**Crystals of space group P-4m2 that contain arsenic: finding a crystal by its density**

The question: which of 9 crystals of space group P-4m2 that contain arsenic has a density of 4.53 g/cm³, within 0.09 g/cm³? The density is calculated with r2SCAN+D3(BJ) in GPAW, for one candidate at a time. The known values of mean atomic mass for the candidates are as follows.

| candidate | mean atomic mass (u) |
|---|---|
| Ga2AsP | 61.34 |
| Ga2AsN | 57.09 |
| GaInAs2 | 83.60 |
| Al2AsP | 39.96 |
| GaAlAs2 | 61.64 |
| In2AsP | 83.88 |
| B2AsP | 31.88 |
| In2BiAs | 128.39 |
| Ga2BiAs | 105.84 |

Earlier work on crystals of space group P-4m2 that contain arsenic helps here. In those crystals, the density mostly rises as the mean atomic mass rises. So we pick candidates accordingly. Our first choice is B2AsP. The calculation gives 4.24 g/cm³. Too low. The next candidate should have a higher mean atomic mass. We take Al2AsP (39.96 u), which gives 3.09 g/cm³. Al2AsP does not follow the rule of thumb. Its result is further from the target. Other things besides the mean atomic mass matter, so we press on. A higher mean atomic mass should bring the value up. So we try GaInAs2, at 83.60 u. The result is 5.51 g/cm³. A straight line through the last two results puts the target at a mean atomic mass of about 65.93 u. Of the candidates left, GaAlAs2 comes nearest, at 61.64 u, and it gave 4.53 g/cm³. That matches 4.53 g/cm³. The search ends after four runs.